Selecting from crystals of space group I-4m2 by effective hole mass

Which of 10 crystals of space group I-4m2 has an effective hole mass of 0.456 mₑ, within 0.100 mₑ? The effective hole mass is calculated with r2SCAN in VASP, one candidate at a time.

Known values of the minimum direct gap, from earlier calculations, are listed for each candidate below.

\begin{tabular}{lr}
\hline
candidate & minimum direct gap (eV) \\
\hline
Hf2SiGeO8 & 5.6 \\
ZnCd4Se5 & 1.1 \\
Sc2AgAsSe2 & 1.9 \\
Zr2SiGeO8 & 5.4 \\
ThHfSi2O8 & 5.5 \\
Al2GaIn2N5 & 1.4 \\
Ti2SiGeO8 & 3.1 \\
La3Si2N3O4 & 2.2 \\
NbAlSiGeO8 & 4.2 \\
Ga2InAs3 & 0.5 \\
\hline
\end{tabular}

Among crystals of space group I-4m2, a larger minimum direct gap mostly goes with a larger effective hole mass, according to earlier results. The search uses this as a guide. First comes Ti2SiGeO8, with an effective hole mass of 1.955 mₑ. The value lies above the target, so the next candidate needs a smaller minimum direct gap. Ga2InAs3, with 0.5 eV, gives 0.077 mₑ. A straight line through the last two results reaches the target at a minimum direct gap near 1.0 eV. Next is ZnCd4Se5, closest at 1.1 eV, which gives 0.242 mₑ. By a linear estimate from the last two results, the target lies near a minimum direct gap of 1.9 eV. The closest candidate left is Sc2AgAsSe2 (1.9 eV). It gives 0.965 mₑ. Joining the last two results by a straight line suggests a minimum direct gap of about 1.3 eV. Al2GaIn2N5, at 1.4 eV, is the nearest remaining candidate and gives 0.447 mₑ. This crystal is the one that was looked for, and the search ends after five runs.